**Search over biaxial strain in the (001) plane for a target Fermi velocity in RhIr (P4/mmm)**

The search described below seeks the biaxial strain in the (001) plane at which RhIr (P4/mmm) has a Fermi velocity of 5.982 ×10⁵ m/s, within 0.009 ×10⁵ m/s, with every run done with PBE in VASP. Runs are available at -2.25, -1.5, -0.75 and 0 % and at no other settings, which means the setting in question can only be one of these.

Starting at 0 %, the calculation gives 5.829 ×10⁵ m/s. With the first run placed at an extreme setting and its result too low, the remaining choices all lay on one side of it. The search therefore continued with -0.75 %, and the result there was 5.917 ×10⁵ m/s. A straight line through the last two runs reaches the target at about -1.30 %, so the nearest available setting, -1.5 %, is taken next and gives 5.977 ×10⁵ m/s. Since the value is within the tolerance, the search ends at this run, having used three runs in total.